# Point defects in crystals that contain selenium: selection by change in volume per atom

One of 13 point defects in crystals that contain selenium is to be found whose change in volume per atom is -1.34 %, to within 0.10 %. PBE+D3(BJ) calculations in VASP treat one candidate at a time. Known distances to the site's neighbours of the candidates, from earlier calculations:

| candidate | crystal structure | defect | mean distance to neighbours (Å) |
|---|---|---|---|
| Bi2TeSe | P3m1 | I-doped, cell of 36 atoms | 3.23 |
| GaIn3Se4 | P3m1 | Al-doped, cell of 32 atoms | 2.53 |
| W3MoSe8 | Pmm2 | 6.25% Br | 2.62 |
| Sn2SeS3 | P2/m | Cl-doped, cell of 24 atoms | 2.76 |
| NbWSe2S2 | P-6m2 | Mo-doped, cell of 24 atoms | 2.44 |
| BiSbTe2Se | Pm | 12.5% P | 2.69 |
| W4Se3S5 | P3m1 | Cl-doped, cell of 36 atoms | 2.54 |
| MoSe2 | P6_3/mmc | P-doped, cell of 24 atoms | 2.40 |
| WMoTeSe3 | P3m1 | Br-doped, cell of 24 atoms | 2.63 |
| GaIn3Se3S | P3m1 | I-doped, cell of 32 atoms | 2.96 |
| Mo2SeS3 | Pmn2_1 | 8.33% P | 2.42 |
| W2Mo2Se3S5 | P3m1 | 16.7% I | 2.82 |
| HfTiTe2Se2 | P2/m | Br-doped, cell of 24 atoms | 2.76 |

The choice uses a trend from earlier results for point defects in crystals that contain selenium: where the distance to the site's neighbours is larger, the change in volume per atom is mostly larger.

The first candidate is Br-doped WMoTeSe3. Its change in volume per atom comes out as -0.26 %. Since the value is too high, the next candidate has a smaller distance to the site's neighbours: Mo2SeS3 with 8.33% P, with 2.42 Å. Result: -1.29 %. The search is over: this is the crystal sought. Total: two runs.